Goal: a strain normal to the plane of -1.48 % for Al3In2P4N (Cm), within 0.20 %, set by biaxial strain in the (010) plane. All runs are MACE-MPA-0 calculations in MACE 0.3.16. The answer must come from runs at -2, -1, +1 and +2 %, since these are the only settings that can be computed.

At -2 %, the result is 1.65 %. The current value is too high, and a crystal that is stretched in a plane usually gets thinner across it. The search therefore moves to +1 %. The result there is -0.75 %. A linear estimate from the last two runs puts the target at about +1.9 %. The run at +2 %, the closest setting, gives -1.46 %. This is close enough to -1.48 %. The search is complete.